At what biaxial strain in the (001) plane does the volume per atom of Ga6Sb5As (Cm) reach 27.55 Å³, within 0.04 Å³? We answer this with PBEsol calculations in VASP. We can carry out calculations at -1, -0.5, 0, +0.5 and +1 %, and at no other settings.

A first calculation at -0.5 % yields 27.35 Å³. The value so far is too low. Since stretching a crystal usually gives it more volume, the next run uses 0 %, which gives 27.54 Å³. This is close enough to 27.55 Å³, and the search ends after two runs.